In this part we want to find which of 11 point defects in crystals that contain oxygen has a change in volume per atom of 17.761 %, within 0.500 %. The change in volume per atom is calculated for one candidate at a time with MACE-MPA-0 in MACE.

Here are the distances to the site's neighbours of all the candidates, as found in earlier calculations.

| candidate | crystal structure | defect | mean distance to neighbours (Å) |
|---|---|---|---|
| Ta2O5 | Cmmm | Zr-doped, cell of 28 atoms | 2.106 |
| Sr2HfRuO6 | I4/m | 16.7% Cl | 2.684 |
| Lu2TaNbO8 | P2 | Br-doped, cell of 24 atoms | 2.562 |
| BaO | rock salt | Cl-doped, cell of 32 atoms | 3.040 |
| MgCdSiSnO6 | R3 | Sb-doped, cell of 40 atoms | 2.337 |
| MgZn3O4 | Cm | Mn-doped, cell of 32 atoms | 2.073 |
| CaTiO3 | Pnma | Ta-doped, cell of 40 atoms | 1.995 |
| Ca2NbBiO6 | Amm2 | Ta-doped, cell of 40 atoms | 1.867 |
| YZnGaO4 | R3m | Al-doped, cell of 28 atoms | 1.827 |
| SrTiO3 | cubic perovskite | Ta-doped, cell of 35 atoms | 1.994 |
| CdO | wurtzite | 25% Ag, −1% biaxial strain in the (0001) plane | 2.212 |

Previous results for point defects in crystals that contain oxygen suggest that the distance to the site's neighbours and the change in volume per atom tend to rise together: a larger distance to the site's neighbours mostly means a larger change in volume per atom. We let this guide our choice. For Ta-doped Ca2NbBiO6, our first candidate, we get a change in volume per atom of -0.137 %. That falls short of the target. Moving to a larger distance to the site's neighbours, we tried Sr2HfRuO6 with 16.7% Cl at 2.684 Å, which gives 17.956 %. So this is the crystal we were looking for.